Minimum direct gap of ZnGeO3 (R3c) as a function of biaxial strain in the (10-10) plane

We asked at which biaxial strain in the (10-10) plane the minimum direct gap of ZnGeO3 (R3c) reaches 1.447 eV, to within 0.030 eV, and answered this with PBE calculations in GPAW. Only the settings -2, -1, 0, +1 and +2 % are accessible in these calculations.

Starting at -2 %, we obtain 1.548 eV. Because the first run was made at an extreme setting and its value came out too high, the search can move in one direction only. With 0 %, the result is 1.320 eV. A straight line through the last two runs reaches the target at about -1.1 %. The nearest available setting is -1 %, which gives 1.435 eV. This value is close enough to the target of 1.447 eV, and no further runs are needed.